Dependence of the mean nearest-neighbour distance of Ta2CN (P-6m2) on strain along [0001] under uniaxial stress

The strain along [0001] under uniaxial stress at which the mean nearest-neighbour distance of Ta2CN (P-6m2) reaches 2.2571 Å, within 0.0009 Å, is determined from SevenNet-0 calculations performed with SevenNet 0.13.0. Runs could be performed at -1.2, 0, +1.2 and +2.4 % only.

An initial run at 0 % yields 2.2442 Å. The current value was too low. Given that stretching a crystal usually moves its atoms apart, a run at +1.2 % was carried out, and 2.2502 Å was found. A straight line through the last two runs reaches the target at about +2.6 %. The nearest available setting, +2.4 %, gives 2.2568 Å. This result is within the tolerance, so the search was concluded.

The following table gives all runs described above, in the sequence in which they were carried out.

```
strain (%)  mean nearest-neighbour distance (Å)
0                                        2.2442
1.2                                      2.2502
2.4                                      2.2568
```